### Transverse speed of sound as the selection criterion among crystals that contain copper

Which of 10 crystals that contain copper has a transverse speed of sound of 2.73 km/s, within 0.04 km/s? To answer this, EAM calculations in LAMMPS were run for one candidate at a time. Earlier calculations had already given the volume per atom for every candidate. These values are shown in the table.

```
candidate	volume per atom (Å³)
CoCu2 (CdI2 type)	11.595
Ti2Cu2Ag (R3m)	15.653
CoCu2Ag (C2/m)	13.326
Co9Cu (Amm2)	11.192
CoNi2Cu2 (R3m)	11.310
Co4NiCu (Cm)	11.215
CoNiCuPd (Pmm2)	12.351
Co2Ni2Cu3Pd (Pmm2)	11.915
Cu6AuPt (Fm-3m)	12.375
CuAg (P2_1/m)	14.534
```

Among crystals that contain copper, a larger volume per atom had mostly gone with a lower transverse speed of sound in earlier results. The search used this as a guide, within crystals that contain copper only.

1. The search began with Ti2Cu2Ag, which gave 2.15 km/s.
2. Since the value fell short of the target, CoCu2Ag was chosen for its smaller volume per atom of 13.326 Å³. Its result was 1.80 km/s.
3. The result for CoCu2Ag moved away from the target, against the rule of thumb, so the volume per atom was not all that counted. The search continued. Since the value fell short of the target, Co9Cu was chosen for its smaller volume per atom of 11.192 Å³. Its result was 2.74 km/s.

It matched 2.73 km/s within the tolerance, which identified it as the crystal looked for. The search took three runs.